Dependence of the lattice parameter c of Co2Si (P6_3/mmc) on pressure

The pressure at which Co2Si (P6_3/mmc) attains a lattice parameter c of 4.71 Å, within 0.01 Å, is sought through calculations with PET-OMAD-S in UPET. Values exist only at 0, 4, 8 and 16 GPa, with no intermediate settings.

The search starts at 0 GPa, with 4.83 Å. With the current value too high, the search moves to 8 GPa, because pressure usually shortens the lattice parameters. This setting gives 4.76 Å.

By a straight line through the two latest runs, the target lies at about 13.7 GPa, so 16 GPa is next, giving 4.71 Å. The result matches the target of 4.71 Å within the tolerance, so the search ends after three runs.